For NbNi3 (Pmmn), we look for the biaxial strain in the (001) plane that gives a density of 9.322 g/cm³, accepting a deviation of 0.010 g/cm³. The runs are done with VASP 6.6.1 at the PBE level. No settings other than -3, -2, -1 and 0 % can be used for a run.

Run 1 is made at 0 %. Result: 9.027 g/cm³.
Known from physics: stretching a crystal usually lowers its density. With the current value too low, the search moves to -2 % and obtains 9.226 g/cm³.
A straight line through the two latest points gives about -3.0 %. We run the nearest available setting, -3 %, and get 9.319 g/cm³.
The target is reached within the tolerance after three runs, and the search is complete.